Among 10 crystals of space group I-4m2, I looked for one with a formation energy of -0.43 eV/atom within 0.10 eV/atom, calculating the formation energy with PBE in Quantum ESPRESSO for one candidate at a time. From earlier calculations, I compiled the volume per atom of all candidates, as listed below.

| candidate | volume per atom (Å³) |
|---|---|
| TiAl2Ag | 16.5 |
| TiIrO4 | 12.2 |
| GeBiSbTe4 | 33.1 |
| Al2GaSbAs2 | 25.7 |
| YCoCuP2 | 14.4 |
| Al2GaAs2P | 22.6 |
| LaTaO4 | 16.4 |
| TiSiN | 11.4 |
| KGaF4 | 17.3 |
| Sc2AsPO8 | 11.5 |

Earlier results for crystals of space group I-4m2 show that those with a larger volume per atom mostly have a higher formation energy. I used this trend to guide the choice of candidates. The first candidate was GeBiSbTe4, for which I obtained a formation energy of -0.03 eV/atom. The value exceeds the target. I therefore chose a candidate with a smaller volume per atom, namely Al2GaSbAs2 (25.7 Å³), and obtained -0.31 eV/atom. A linear estimate from the last two results places the target near a volume per atom of 22.5 Å³. The nearest remaining candidate is Al2GaAs2P, with 22.6 Å³, which gave -0.48 eV/atom. With this result inside the tolerance, I identified this crystal as the one sought.